### Tuning the pressure to reach a chosen minimum direct gap for GeN2 (Pa-3)

The exercise asked at which pressure the minimum direct gap of GeN2 (Pa-3) reached 3.38 eV, within 0.04 eV. Calculations with LDA in FLEUR MaX-R8.1 were used to answer it. All crystal structures had been relaxed beforehand with r2SCAN. Runs could be carried out only at 0, 5, 10, 15 and 20 GPa, so the search was restricted to these settings.

The first run, at 5 GPa, gave 3.16 eV.

Too low, but one run alone did not reveal which way to move. A run at 0 GPa followed and gave 2.95 eV.

A straight line through the last two runs reached the target at about 10.2 GPa. The nearest available setting was 10 GPa, which gave 3.36 eV.

This fell within the tolerance, so the search was complete after three runs.